Search among films with (100) faces for a target ionisation energy

Which of 14 films with (100) faces has an ionisation energy of 5.5 eV, within 0.1 eV? The ionisation energy is calculated with r2SCAN in GPAW 26.7.0, one candidate at a time.

The band gap of each candidate, known from earlier calculations, is listed below.

\begin{tabular}{lrrr}
\hline
candidate & crystal structure & film & band gap (eV) \\
\hline
SiGe3(100) & C2/m & 6.5 Å, H-capped & 1.36 \\
Pb4Te3S(100) & C2/m & 7.3 Å & 0.34 \\
RbAuI3(100) & C2/m & 17.6 Å & 0.78 \\
SnPbTeSe(100) & P4/nmm & 8.8 Å & 0.77 \\
SrHBr(100) & P4/nmm & 10.5 Å & 4.26 \\
ZnSn2O3(100) & C2/m & 8.9 Å & 2.20 \\
CaSO4(100) & Cmcm & 3.5 Å & 5.85 \\
B2Te5(100) & I4/m & 11.5 Å & 0.79 \\
Cd3TeSeS(100) & Imm2 & 6.5 Å & 1.60 \\
Si2Sn(100) & I-4m2 & 8.2 Å, H-capped & 1.00 \\
Cu2GeS3(100) & Imm2 & 3.7 Å & 1.05 \\
CsCSN(100) & Pnma & 12.3 Å & 4.86 \\
Ga2InSb3(100) & I-4m2 & 8.9 Å & 0.73 \\
KMgBi(100) & P4/nmm & 9.7 Å & 0.93 \\
\hline
\end{tabular}

For films with (100) faces, earlier results link a larger band gap to a higher ionisation energy in most cases. The choice follows this rule.

1. For Ga2InSb3(100), the first candidate, the ionisation energy is 4.7 eV.
2. The value lies below the target, so ZnSn2O3(100) is chosen for its larger band gap, 2.20 eV. It yields 5.1 eV.
3. Following a linear estimate, the target should lie at a band gap of about 3.67 eV. No remaining crystal is closer to this than SrHBr(100), at 4.26 eV. Its result is 5.5 eV.

This meets the target within the tolerance, so the search ends here with this crystal.